We want to know the strain along [001] under uniaxial stress for which the volume per atom of AgSbS2 (C2/c) comes to 24.68 Å³ within 0.01 Å³. Calculations with PBE, carried out in VASP, will tell us. The calculations in this exercise can only be run at the following settings: -1.5, -0.75, 0, +0.75 and +1.5 %.

The first calculation, at -0.75 %, yields 24.63 Å³. Since the value is too low and stretching a crystal usually gives it more volume, there is no need to test settings on the other side. The next run, at +0.75 %, produces 24.72 Å³. A straight line through the last two runs reaches the target at about +0.08 %. The nearest available setting is 0 %, and it gives 24.67 Å³. This meets the target of 24.68 Å³ within the tolerance, and the search is complete.